### Finding the thickness of a film with (110) faces that sets the mean nearest-neighbour distance of AlAgSe2 (I-42d)

Which thickness of a film with (110) faces brings the mean nearest-neighbour distance of AlAgSe2 (I-42d) to 2.3907 Å within 0.0010 Å? Runs with r2SCAN in the unnamed code answer this. We can only run the calculations at 4.3, 6.4, 8.5 and 10.7 Å.

Starting at 10.7 Å yields 2.4196 Å. The first run used an end setting and gave a value that was too high. Only settings on one side remain. The next is 6.4 Å, which gives 2.4004 Å. That is closer, but not there yet. Going further, to 4.3 Å, gives 2.3911 Å. That is close enough to 2.3907 Å. The search stops after three runs.